We want a Fermi velocity of 10.43 ×10⁵ m/s for Ga2Pt (antifluorite), within 0.01 ×10⁵ m/s. The setting to change is the shear strain between [110] and [001]. All runs are PBEsol calculations in GPAW 26.7.0. We can only run the calculation at 0, +1.12, +2.25 and +3.38 %. No other settings are available.

The first setting is +1.12 %. It gives 10.62 ×10⁵ m/s.

Too high. With only one point, the direction is unclear. A run at +2.25 % gives 10.52 ×10⁵ m/s.

By a straight line through the last two runs, the target lies near +3.3 %. The nearest setting is +3.38 %. It yields 10.43 ×10⁵ m/s.

That is within the tolerance, so the search stops here.